Setting the mean nearest-neighbour distance of MgCdSe2 (P3m1) by adjusting the biaxial strain in the (11-20) plane

Here the goal is a mean nearest-neighbour distance of 2.6151 Å for MgCdSe2 (P3m1), within 0.0010 Å, and the setting to vary is biaxial strain in the (11-20) plane. All runs use PET-OMat-S in UPET. As for the grid, it covers -0.75, 0, +0.75 and +1.5 % and nothing in between, since no other settings could be run.

The first run, at +0.75 %, gives 2.6320 Å. So far the result is too high, and stretching a crystal usually moves its atoms apart. That points to 0 %, and running it gave 2.6247 Å. A straight line through the last two runs reaches the target at about -0.99 %. The nearest available setting is -0.75 %, which gives 2.6155 Å. That meets the target: -0.75 % gives 2.6155 Å, after three runs.